Search among 15 sheets that contain selenium for an interlayer binding energy of 0.49 J/m² within 0.01 J/m², calculating one candidate at a time with PBE+D3(BJ) in GPAW 26.7.0.

Each candidate already has a calculated layer spacing, listed below.

```
candidate                           form  layer spacing (Å)
WSeS           parallel, S over a hollow             6.2615
NbSe2               parallel, Se over Se             6.7390
ScBiTeSe2           parallel, Te over Se            10.4558
In2SeS         parallel, S over a hollow             8.2054
Bi2Se2S              parallel, Se over S             9.4116
Bi2TeSe2            parallel, Se over Bi            10.0728
BiSbTeSe2        turned 180°, Se over Te             9.8119
HfTeSe              parallel, Te over Hf             6.5614
Ga2SeS      turned 180°, S over a hollow             7.8061
MoTeSe        parallel, Se over a hollow             6.6273
MoSeS       turned 180°, S over a hollow             6.2539
Y2Te2Se          turned 180°, Te over Te            10.6627
PtSeS             turned 180°, S over Pt             5.1945
GaInSe2          turned 180°, Se over In             8.2248
Ga2TeSe    turned 180°, Se over a hollow             8.0421
```

For sheets that contain selenium, earlier results link a larger layer spacing mostly to a lower interlayer binding energy, which guides the next choice. Y2Te2Se first: 0.26 J/m². The result is too low, so NbSe2 follows, its layer spacing smaller at 6.7390 Å. Result 0.40 J/m². That is too low, so the next candidate has a smaller layer spacing: MoSeS, with 6.2539 Å. It gives 0.49 J/m². That meets the target. The search ends with this crystal after three runs.